We now seek, among 12 crystals that contain selenium, a crystal with a mean nearest-neighbour distance of 2.3534 Å, allowing 0.0100 Å. The mean nearest-neighbour distance is obtained with PBE in VASP for one candidate after another. What we know in advance is the mean atomic mass of each candidate, shown in the table below.

| candidate | mean atomic mass (u) |
|---|---|
| Cd3HgSe2S2 (Pm) | 95.0 |
| Mn4AlCuSe8 (F-43m) | 67.3 |
| Sn3SeS2 (Immm) | 83.2 |
| CuPSe2 (R3m) | 63.1 |
| TiSe2 (P4_2/nmc) | 68.6 |
| LuAlGa2Se6 (R3) | 81.5 |
| Mg3Sn3Se2S4 (P2/c) | 59.6 |
| ZnFeSeS (Cm) | 58.1 |
| Ge5Te2SeS2 (I4mm) | 76.1 |
| TaV2MoSe6 (R3) | 85.3 |
| W2SeO9 (Cmmm) | 49.2 |
| NbPSe4 (Cmmm) | 73.3 |

Earlier results for crystals that contain selenium show that those with a higher mean atomic mass mostly have a larger mean nearest-neighbour distance. This guides the choice of the next candidate. The first candidate is W2SeO9, whose mean nearest-neighbour distance comes out as 1.8654 Å. This is too low, so the next candidate should have a higher mean atomic mass: NbPSe4, with a mean atomic mass of 73.3 u. It gives 2.5533 Å. A straight line through the last two points meets the target at a mean atomic mass of about 66.3 u. The nearest candidate left, Mn4AlCuSe8 with 67.3 u, gives 2.4590 Å. A linear estimate from the last two results places the target near a mean atomic mass of 60.6 u. The closest candidate left is Mg3Sn3Se2S4, with 59.6 u. It yields 2.6735 Å. Contrary to the rule of thumb, Mg3Sn3Se2S4 lies further from the target. Evidently the mean atomic mass is not the whole story, and we continue. To bring the value down, we move to a lower mean atomic mass and take ZnFeSeS, at 58.1 u. The calculation gives 2.3518 Å. This crystal satisfies the search, which ends here after five runs.